The aim here is to identify, among 16 films with (100) faces, a crystal whose ionisation energy equals 5.928 eV within 0.100 eV. Candidates are calculated one after another with LDA in Quantum ESPRESSO.

For each candidate, the band gap has been determined in earlier calculations. These values are collected below.

```json
[
  {"candidate": "Ga3SbAsP(100)", "crystal structure": "Imm2", "film": "8.1 Å", "band gap (eV)": 0.54},
  {"candidate": "Ga3InO6(100)", "crystal structure": "–", "film": "12 Å, In at the surface", "band gap (eV)": 2.24},
  {"candidate": "Li3AlGa2O6(100)", "crystal structure": "C2/m", "film": "4.3 Å", "band gap (eV)": 2.23},
  {"candidate": "In3As2P(100)", "crystal structure": "C2", "film": "18.9 Å", "band gap (eV)": 0.47},
  {"candidate": "Sr2ZrTiO6(100)", "crystal structure": "I4/m", "film": "8.3 Å", "band gap (eV)": 3.02},
  {"candidate": "ScInN2(100)", "crystal structure": "C2/m", "film": "20.4 Å", "band gap (eV)": 1.64},
  {"candidate": "Hf3Sn2O10(100)", "crystal structure": "–", "film": "9 Å, Sn at the surface", "band gap (eV)": 0.48},
  {"candidate": "ZrTiO4(100)", "crystal structure": "I-4m2", "film": "3.9 Å", "band gap (eV)": 3.66},
  {"candidate": "HfSnO4(100)", "crystal structure": "Cmmm", "film": "10.1 Å", "band gap (eV)": 1.14},
  {"candidate": "ScIn3Te4(100)", "crystal structure": "I-42m", "film": "12.4 Å", "band gap (eV)": 0.40},
  {"candidate": "TaAlO4(100)", "crystal structure": "I-4m2", "film": "5.7 Å", "band gap (eV)": 1.85},
  {"candidate": "ZnO(100)", "crystal structure": "P4_2/mnm", "film": "8.3 Å", "band gap (eV)": 1.16},
  {"candidate": "Sc3Ga2N5(100)", "crystal structure": "C2/m", "film": "13.9 Å", "band gap (eV)": 0.97},
  {"candidate": "SrTiO3(100)", "crystal structure": "I4/mcm", "film": "8.2 Å", "band gap (eV)": 2.52},
  {"candidate": "ZnGeN2(100)", "crystal structure": "Pna2_1", "film": "13.5 Å", "band gap (eV)": 1.09},
  {"candidate": "BeGaAgS3(100)", "crystal structure": "P-1", "film": "9.7 Å", "band gap (eV)": 0.59}
]
```

Among films with (100) faces, a larger band gap has in earlier results mostly gone together with a higher ionisation energy. The search draws on this tendency.

1. For Sr2ZrTiO6(100), the first candidate, the calculation yields 6.404 eV.
2. Since the value exceeds the target, the next candidate should have a smaller band gap. The choice falls on SrTiO3(100) (2.52 eV), which gives 6.544 eV.
3. The result for SrTiO3(100) has moved away from the target, contrary to the rule of thumb, which indicates that the band gap is not the only factor involved. The search nonetheless continues. Being too high, this value points to a crystal with a smaller band gap. TaAlO4(100), with 1.85 eV, is calculated next and gives 6.353 eV.
4. To lower the result, the search moves to a smaller band gap, selecting ZnO(100) (1.16 eV). The value obtained is 5.890 eV.

This crystal is therefore the one sought, and the search ends.